### Finding the biaxial strain in the (010) plane that gives Ga2AsP (Pm) the wanted density

Our question is this: which biaxial strain in the (010) plane brings the density of Ga2AsP (Pm) to 4.806 g/cm³, to within 0.010 g/cm³? To find out, we run calculations with LDA in VASP. The available settings are -1.2, 0, +1.2 and +2.4 %, and runs can only be done at these values.

The calculation at 0 % comes first and gives 4.892 g/cm³. Our result is too high, so we need to move the setting. We know that stretching a crystal usually lowers its density. That points us to +2.4 %, which gives 4.721 g/cm³. Following a straight line through the last two runs, the target should be at about +1.2 %. So we try +1.2 %, the nearest available setting, and get 4.806 g/cm³. Good, that lies within the tolerance of the target value. The search ends here.

To sum up, this table shows each run we made, in the same order as in the text.

| strain (%) | density (g/cm³) |
|---|---|
| 0 | 4.892 |
| 2.4 | 4.721 |
| 1.2 | 4.806 |